The aim is to find the share of Ge replaced by C at which SiGe (zinc blende) has a volume per atom of 10.22 Å³, to within 0.60 Å³. Each trial setting is calculated with PBEsol using GPAW. Runs are available at 0, 25, 50, 75 and 100 % and at no other settings.

We begin at 50 % and obtain 14.96 Å³. The value lies above the target. One point does not show the direction of change, so we try 75 % next and get 12.68 Å³. The last step did not go far enough, although its direction was right. A run further along, at 100 %, yields 10.39 Å³. The result is close enough to the target of 10.22 Å³, and no further runs are needed.